At what biaxial strain in the (0001) plane does the mean nearest-neighbour distance of Mo4Te4Se3S (P3m1) come to 2.5926 Å, within 0.0010 Å? To answer this, we ran calculations with PBE+D3(BJ) in GPAW 26.7.0 at a sequence of settings. The calculations could only be carried out at -1.6, -0.8, 0, +0.8 and +1.6 %, so the answer has to be read from these settings.

Our starting point was 0 %, where the calculation gave 2.5871 Å.

Since stretching a crystal usually moves its atoms apart, and the value found so far was too low, the search shifted to +1.6 %, where the result was 2.5978 Å.

A linear estimate from the latest two points places the target at roughly +0.82 %, and the run at the nearest setting, +0.8 %, returned 2.5923 Å.

The result matches the target of 2.5926 Å within the tolerance, and with three runs made the search was finished.